We want to find the biaxial strain in the (001) plane at which SiS2 (Ibam) has a density of 2.08 g/cm³, give or take 0.01 g/cm³. To do so, we run calculations with PBE+D3(BJ) in CP2K 2026.2. Only the following settings can be computed: 0, +0.8, +1.6 and +2.4 %.

We begin at 0 %, which gives 2.18 g/cm³. With the current result too high, physics offers a clear hint: stretching a crystal usually lowers its density. Following that hint, the search moves to +1.6 %, which gives 2.11 g/cm³. Drawing a straight line through the two most recent results points to about +2.29 %. We take the closest setting, +2.4 %, and get 2.08 g/cm³. That result lies within the tolerance, and the search ends here, after three runs.